The aim is a mean nearest-neighbour distance of 2.628 Å for Al2In2BiSbAs2 (Pmm2), within 0.001 Å, by changing the strain along [010] under uniaxial stress. Each setting was calculated with PBE, using VASP. Since the calculations can only be done at -3, -2, -1 and 0 %, the question really comes down to which of these settings gets closest.

The first run, at 0 %, gives 2.633 Å.
The current result is too high, and stretching a crystal usually moves its atoms apart. Putting those two together, the next setting to try was −2 %. It gave 2.623 Å.
If the value changed linearly, the target would be reached near −1.0 %. So the next run is at −1 %, the nearest setting available, giving 2.628 Å.
That is within the tolerance, so the search stops here.